# Screening films with (11-20) faces for a target surface energy

Problem: find a crystal among 9 films with (11-20) faces with a surface energy of 1.33 J/m², within 0.05 J/m². Method: calculate the surface energy with r2SCAN in the unnamed code, candidate by candidate. From earlier calculations we know the mean nearest-neighbour distance of each candidate. These values are collected below.

```
candidate        crystal structure    film  mean nearest-neighbour distance (Å)
CdSnO3(11-20)                  R-3  11.0 Å                               2.0650
In2CS(11-20)                   R3m  11.5 Å                               2.2511
Zn5Te3S2(11-20)                R3m   4.1 Å                               2.3810
MgBe2As2(11-20)              P-3m1  11.3 Å                               2.3373
Al5As3P2(11-20)                R3m   4.0 Å                               2.3373
Cs4CdAsP(11-20)                R3m   6.2 Å                               3.0581
Sb(11-20)                     R-3m   4.4 Å                               2.8452
Hf2CN4(11-20)                P-3m1   8.8 Å                               1.6987
Li5NCl2(11-20)                R-3m   5.4 Å                               2.0982
```

For films with (11-20) faces, earlier results show that mean nearest-neighbour distance and surface energy mostly move in opposite directions: a larger mean nearest-neighbour distance usually means a lower surface energy. The choice follows from this. The first candidate is MgBe2As2(11-20), with a surface energy of 0.77 J/m². The value falls short of the target, which points to a crystal with a smaller mean nearest-neighbour distance. Hf2CN4(11-20) has 1.6987 Å, and its calculation gives 1.51 J/m². Too high. A larger mean nearest-neighbour distance should help, so the next candidate is CdSnO3(11-20), with a mean nearest-neighbour distance of 2.0650 Å. It gives 1.35 J/m². No further crystals need to be checked, since this one is within the tolerance of the target.